Which of 12 crystals that contain boron has a transverse speed of sound of 3.58 km/s, within 0.10 km/s? The transverse speed of sound is calculated with MACE-MPA-0 in MACE, one candidate at a time.

For each candidate, the volume per atom is known from earlier calculations. The table shows these values.

| candidate | structure | volume per atom (Å³) |
|---|---|---|
| Al2GaBAs4 | Pmm2 | 21.1 |
| BaGaBO4 | Pnma | 13.1 |
| Lu2CoRu5B4 | Cmmm | 12.8 |
| MnCo2B | Pnma | 9.6 |
| Ti2MnB6 | R-3m | 8.2 |
| Ta8BC3 | P422 | 13.2 |
| Al2GaB3Sb6 | P3m1 | 23.7 |
| Al5BO | C2 | 17.6 |
| AgSiBO4 | I-4 | 11.6 |
| MoB4 | Immm | 8.6 |
| B4SbAsP2 | Cm | 13.9 |
| B3PN2 | Imm2 | 8.1 |

Among crystals that contain boron, those with a larger volume per atom mostly have a lower transverse speed of sound. We use this trend to choose the next candidate.

First comes Ti2MnB6. The calculated transverse speed of sound is 6.73 km/s.

Too high. Next comes Al2GaBAs4, whose volume per atom is larger at 21.1 Å³. Its result is 2.83 km/s.

A straight line through the two latest results hits the target at a volume per atom of roughly 18.6 Å³. The best match left is Al5BO with 17.6 Å³. Its value is 3.54 km/s.

This crystal meets the target. No further candidates are needed.